Using LDA (VWN) in FLEUR MaX-R8.1, I calculate the effective hole mass of one candidate at a time, looking among 10 crystals of three elements for a value of 0.54 mₑ within 0.06 mₑ. The geometries come from an earlier relaxation with r2SCAN.

Earlier calculations give the minimum direct gap of each candidate:

```
candidate,structure,minimum direct gap (eV)
NbFeSb,half-Heusler,1.181
YAlO3,cubic perovskite,3.385
LuSbO3,R-3,3.210
BeCd2Se3,P3m1,0.673
ZrSiC2,P3m1,0.829
Sc3In2N5,Immm,0.978
Ba3SeO2,P-3m1,1.648
ScInN2,P4/nmm,0.522
La2MgO4,I4/mmm,2.470
NaTaO2,P6_3/mmc,1.383
```

Among crystals of three elements, a larger minimum direct gap has mostly gone with a larger effective hole mass in earlier results. This guides which candidate I try next.

1. The search begins with BeCd2Se3, with an effective hole mass of 0.23 mₑ.
2. Since the value falls short, I move to a larger minimum direct gap and choose ZrSiC2 (0.829 eV). The result is 0.36 mₑ.
3. Below the target, so the next candidate should have a larger minimum direct gap. Sc3In2N5, at 0.978 eV, gives 0.54 mₑ.

This crystal meets the target, which ends the search after three runs.